Which biaxial strain in the (010) plane brings the minimum direct gap of Cd5SeS4 (Cm) to 1.76 eV? We accept anything within 0.02 eV. To find out, we run GLLB-SC in GPAW 26.7.0. One point on the geometry. The structures come from an earlier relaxation with r2SCAN. There are runs at 0, +1, +2 and +3 %. Those are the only settings we can use.

At 0 %, the first run gives 2.00 eV. With the extreme setting yielding an excessive value in the first run, the remaining candidates all lie on a single side. The subsequent calculation at +1 % returns 1.89 eV. A linear estimate from the last two points puts the target near +2.2 %. We run at +2 %, the closest available setting. That gives 1.77 eV. That result falls inside the tolerance. The search ends here, with three runs in total.